Which of 12 crystals that contain aluminium has a formation energy of -0.52 eV/atom, within 0.10 eV/atom, is determined by calculating the formation energy of one candidate at a time with MACE-MPA-0+D3(BJ) in MACE.

For each candidate, the mean nearest-neighbour distance from earlier calculations is given in the following table.

```
candidate             mean nearest-neighbour distance (Å)
AlGaIn2AsP3 (Pm)                                     2.44
TaAlPb2O6 (P4/mmm)                                   2.10
ScAl5N6 (R32)                                        1.91
GaAlN2 (P-4m2)                                       1.91
AlGa2P3 (P3m1)                                       2.36
Al3In2As4P (Imm2)                                    2.47
LuScAl2O6 (R3)                                       1.93
AlGa2In3As3P3 (P31m)                                 2.48
YSc2Al2InN6 (C2)                                     2.12
ZrAl2PbO6 (R32)                                      1.99
AlGaP2S8 (C2)                                        2.09
MgAl2SnO6 (R32)                                      1.92
```

The selection relies on a trend seen in earlier results for crystals that contain aluminium: a larger mean nearest-neighbour distance mostly accompanies a higher formation energy.

The first calculation, for ZrAl2PbO6, gives -2.76 eV/atom.

Since the value falls short of the target, the search moves to a larger mean nearest-neighbour distance and takes AlGaIn2AsP3 (2.44 Å). Its result is -0.28 eV/atom.

A straight line through the last two results places the target at a mean nearest-neighbour distance of about 2.40 Å. Of the remaining candidates, AlGa2P3 comes closest, at 2.36 Å, and gives -0.47 eV/atom.

With this result the target of -0.52 eV/atom is met within the tolerance, and the search among the crystals ends here.